We have 10 crystals of space group R32 and want one whose formation energy is −2.449 eV/atom, give or take 0.090 eV/atom. The formation energy is calculated with VASP at the PBEsol level, one crystal at a time. Here is the mean nearest-neighbour distance of each candidate, as found in earlier calculations.

| candidate | mean nearest-neighbour distance (Å) |
|---|---|
| YTiAl2O6 | 1.92 |
| LaYAl2S6 | 2.45 |
| SrY2B2O7 | 1.64 |
| KTa2AgO6 | 2.11 |
| CdSnO3 | 2.11 |
| ScAl2InO6 | 1.96 |
| LiTa2CuO6 | 1.97 |
| GaInS3 | 2.47 |
| NaLiTa2Se6 | 2.56 |
| BaLaFe2O6 | 2.07 |

A helpful pattern from earlier results on crystals of space group R32 is that a larger mean nearest-neighbour distance usually comes with a higher formation energy. We follow it when choosing.

Our first calculation is for NaLiTa2Se6, and it gives −0.696 eV/atom. We are above the target, so we go to LiTa2CuO6, whose mean nearest-neighbour distance is smaller at 1.97 Å. This gives −2.431 eV/atom. This is within the tolerance, so this crystal is the one we were looking for.